# Determination of the biaxial strain in the (001) plane that sets the volume per atom of MnCoNi2 (Pmmm)

For MnCoNi2 (Pmmm), the biaxial strain in the (001) plane is varied until the volume per atom equals 10.543 Å³ within 0.020 Å³. Each run uses PBEsol in GPAW 26.7.0. Only the settings -2.4, -1.6, -0.8 and 0 % are accessible to the calculations.

At 0 %, the first calculation yields 10.795 Å³. With the result too high, the search turns to the side indicated by physics: stretching a crystal usually gives it more volume. Accordingly, −1.6 % is run next and returns 10.543 Å³. That lies within the tolerance, so no further run is needed. Total: two runs.